Cd5TeSe2S2 (I-4m2): setting the mean nearest-neighbour distance by changing the biaxial strain in the (100) plane

The target is a mean nearest-neighbour distance of 2.575 Å for Cd5TeSe2S2 (I-4m2), with a tolerance of 0.001 Å. The biaxial strain in the (100) plane is varied, and each setting is calculated with LDA in SIESTA. Only the values -0.75, 0, +0.75 and +1.5 % can be sampled in the calculations.

The starting point is 0 %. It gives 2.572 Å. The last value was too low. It is known that stretching a crystal usually moves its atoms apart. This points to +0.75 % as the next setting. The run gave 2.577 Å. The search stops here with no result within the tolerance. The neighbouring settings 0 % and +0.75 % bracket the target of 2.575 Å. The closer one is +0.75 %, at 2.577 Å. A linear estimate between them puts the target at about +0.45 %.